The aim was to find the strain along [010] under uniaxial stress at which the volume per atom of Y2HfGeO7 (Cm) reached 15.568 Å³ within 0.008 Å³. This was determined from SevenNet-0 calculations in SevenNet. The grid of settings comprised -0.8, 0, +0.8 and +1.6 % only.

The search began at 0 %, where the value was 15.497 Å³. Because stretching a crystal usually gives it more volume, and the result up to that point was too low, +1.6 % was chosen next. It gave 15.582 Å³. The target was bracketed by 0 % and +1.6 %, and a run at +0.8 % in between gave 15.541 Å³. The search ended without a suitable setting. The results for the neighbouring settings +0.8 % and +1.6 % bracketed the target of 15.568 Å³, yet both lay outside the tolerance. Of the two, +1.6 % came closest, giving 15.582 Å³, and a straight line between them reached the target at roughly +1.33 %.